## Tuning the pressure of InAs (zinc blende) by volume per atom

The target is a pressure of -0.4 GPa for InAs (zinc blende), with a tolerance of 0.1 GPa. The setting varied is volume per atom, and each point is calculated with BLYP in the unnamed code. Runs are restricted to 27.489, 27.653, 31.502, 32.132 and 32.762 Å³, with no intermediate settings possible.

At 31.502 Å³, the first calculation yields 0.0 GPa.

The current value is too high. It is known that a smaller volume means a higher pressure. Accordingly, 32.132 Å³ comes next and yields -0.7 GPa.

Between the neighbouring settings 31.502 Å³ and 32.132 Å³, the result crosses -0.4 GPa, but neither setting lands within the tolerance. The nearest result is -0.7 GPa, at 32.132 Å³. Interpolating linearly between the two gives about 31.86 Å³ for the target.